For K2TaNbO6 (R3m), the question is which biaxial strain in the (0001) plane yields a density of 5.859 g/cm³ within 0.008 g/cm³. Calculations with rev-vdW-DF2, carried out in VASP, provide the answer. Calculations are available only at the following settings: -2.25, -1.5, -0.75 and 0 %.

Starting at 0 %, the result is 5.689 g/cm³. The current value is too low, and the physics offers a clear guide here: stretching a crystal usually lowers its density. Following this, the search turns to −1.5 %, where the value is 5.801 g/cm³. Fitting a straight line to the last two results gives an estimate of about −2.28 %. The nearest available choice is −2.25 %, where the calculation returns 5.855 g/cm³. With the result now inside the tolerance, the search ends. It required three runs in all.

Taken together, the runs described above are shown in the table that follows, in the order they were completed.

<table>
<tr><th>strain (%)</th><th>density (g/cm³)</th></tr>
<tr><td>0</td><td>5.689</td></tr>
<tr><td>−1.5</td><td>5.801</td></tr>
<tr><td>−2.25</td><td>5.855</td></tr>
</table>